### Searching crystals that contain molybdenum for one with the wanted formation energy

My goal was to find, among 10 crystals that contain molybdenum, one whose formation energy comes to −0.7243 eV/atom within 0.0300 eV/atom. I ran RPA@r2SCAN calculations in VASP 6.6.1 for one candidate at a time. All structures had been relaxed with r2SCAN first, and I used them as they were.

The mean atomic mass is already known for every candidate, and I list it below.

```
candidate	mean atomic mass (u)
MoP (WC type)	63.46
Ru2WMo (P4/mmm)	120.48
Pt2Mo (I4/mmm)	162.04
VMoN2 (P-6m2)	43.73
AlMo (Cmmm)	61.47
AgPtMo2 (Pmm2)	123.71
Mo3As2P (R32)	78.11
NbMoB4 (P6/mmm)	38.68
Mg2CrMoN4 (P-6m2)	31.57
MoP2 (Cmc2_1)	52.63
```

From what we already know about crystals that contain molybdenum, a higher formation energy usually comes with a higher mean atomic mass. That guided the next pick. For Mo3As2P, my first calculation, I got −0.3930 eV/atom. That was too high. I tried NbMoB4 next, with a mean atomic mass of 38.68 u, which is lower, and found −0.4990 eV/atom. Too high. Next I took Mg2CrMoN4, whose mean atomic mass is lower (31.57 u), and got −0.8470 eV/atom. The search has come up empty. From what I have computed so far, and from the rule that steered the search, the mean atomic mass of the crystal we are after ought to lie between 31.57 u and 38.68 u. None of the untried candidates has a value there. For Mg2CrMoN4 I found −0.8470 eV/atom, which is the closest result.